Which of 8 crystals of space group I4/mmm that contain palladium reaches a maximum atomic spin moment of 2.9 μB, to within 0.1 μB? Candidates are calculated in turn with PBEsol in FLEUR. Before these calculations, the geometries were relaxed with PBE.

Values of the density of states near the Fermi level, known from earlier calculations, are given for each candidate in the table below.

| candidate | DOS within 0.2 eV of the Fermi level (states/eV per atom) |
|---|---|
| SmZn2Pd2 | 2.2 |
| NdPd2As2 | 3.5 |
| Fe4Pd | 1.0 |
| FeCo2Pd2 | 0.9 |
| Ni5Pd3 | 1.7 |
| SmAl2Pd2 | 2.4 |
| SmGa2Pd2 | 2.3 |
| MnPd4 | 1.2 |

Among crystals of space group I4/mmm that contain palladium, a higher density of states near the Fermi level mostly goes with a larger maximum atomic spin moment, according to earlier results. The search uses this trend to pick the next candidate.

NdPd2As2 comes first and gives 3.3 μB. The next candidate, SmAl2Pd2, has a lower density of states near the Fermi level of 2.4 states/eV per atom, chosen because the last result was too high. Its result is 5.6 μB. Against the rule of thumb, the value for SmAl2Pd2 is further from the target than before. The density of states near the Fermi level is therefore not all that counts, and further candidates follow. A value that is too high calls for a lower density of states near the Fermi level, so Fe4Pd, whose density of states near the Fermi level is 1.0 states/eV per atom, is calculated next, giving 2.9 μB. Fe4Pd meets the target with 2.9 μB, after three runs.